Locating a target mean nearest-neighbour distance for SrMg2N2 (P-3m1) by varying the biaxial strain in the (0001) plane

For SrMg2N2 (P-3m1), the aim is a mean nearest-neighbour distance of 2.2954 Å, within 0.0030 Å, and the quantity to be varied is the biaxial strain in the (0001) plane. The calculations were carried out at the r2SCAN level in VASP 6.6.1. Calculations are, however, available only at -0.8, 0, +0.8 and +1.6 %, so the answer must be drawn from these settings alone.

Starting at 0 %, one obtains 2.2758 Å. +1.6 % is the setting taken next. The reasoning is straightforward: the value is at present too low, and stretching a crystal usually moves its atoms apart. At +1.6 % the calculation gives 2.3047 Å. Taking the last two results to lie on a straight line gives an estimate of about +1.09 %, and the run is made at the nearest available setting, +0.8 %. It gives 2.2902 Å. The available settings do not permit the target to be met. The results for +0.8 % and +1.6 %, which are neighbours, lie on either side of 2.2954 Å, yet each misses it by more than the tolerance. +0.8 % gives the closest value, 2.2902 Å. A straight line between the two results crosses the target at around +1.09 %.